# Target mean nearest-neighbour distance in crystals that contain aluminium

Which of 8 crystals that contain aluminium has a mean nearest-neighbour distance of 2.542 Å, within 0.020 Å? We calculate the mean nearest-neighbour distance for one candidate at a time with PBEsol in VASP 6.6.1. Known mean atomic mass of each candidate:

```
candidate	mean atomic mass (u)
Sc2AlGa3P3N3 (Cm)	38
AlGa6Sb4N3 (R3m)	70
Al3AsP2 (C222)	36
AlRh2W (P4/mmm)	104
Al10Cu3PtRh (Pm)	51
Al2In3Sb4N (R3m)	90
Ce2AlFeO6 (Fm-3m)	46
LaLuAl2O6 (P2_1/c)	46
```

For crystals that contain aluminium, earlier results link the two properties. Those with a higher mean atomic mass mostly have a larger mean nearest-neighbour distance. The next candidate is chosen on this basis.

Candidate 1 is Sc2AlGa3P3N3, with a result of 2.059 Å. This falls short. The next candidate, Al2In3Sb4N, has a higher mean atomic mass of 90 u. Its result is 2.554 Å. This is the crystal the search looked for.